Search among 13 crystals of two elements for a maximum zone-centre phonon frequency without LO shift of 220 cm⁻¹, within 9 cm⁻¹. Each candidate is calculated separately with LDA, using SIESTA. The following table lists the mean nearest-neighbour distance of each candidate, known from earlier calculations.

| candidate | mean nearest-neighbour distance (Å) |
|---|---|
| ZrC (rock salt) | 2.3237 |
| LiGa (Fd-3m) | 2.6330 |
| CaSe2 (I4/mmm) | 2.6665 |
| WS2 (P4_2/mnm) | 2.3440 |
| GaAu3 (Cu3Au type) | 2.8583 |
| NiSi (Pmmn) | 2.3193 |
| NiB (CsCl type) | 2.1428 |
| ZrIr3 (Cu3Au type) | 2.7646 |
| Zn2Si (antifluorite) | 2.4894 |
| MoSi2 (I4/mmm) | 2.5753 |
| GaRu (CsCl type) | 2.5768 |
| SrO (rock salt) | 2.5334 |
| Ge3Sn (Cmcm) | 2.4951 |

Within crystals of two elements, earlier results show that candidates with a larger mean nearest-neighbour distance mostly have a lower maximum zone-centre phonon frequency without LO shift. The next candidate is chosen accordingly. The first candidate is MoSi2. Its maximum zone-centre phonon frequency without LO shift comes out at 445 cm⁻¹. Too high, so a larger mean nearest-neighbour distance is chosen: GaAu3, at 2.8583 Å. Result: 162 cm⁻¹. Linear estimate: mean nearest-neighbour distance about 2.8003 Å. Nearest remaining candidate: ZrIr3, 2.7646 Å. Result: 221 cm⁻¹. The tolerance is met, and the search ends with this crystal.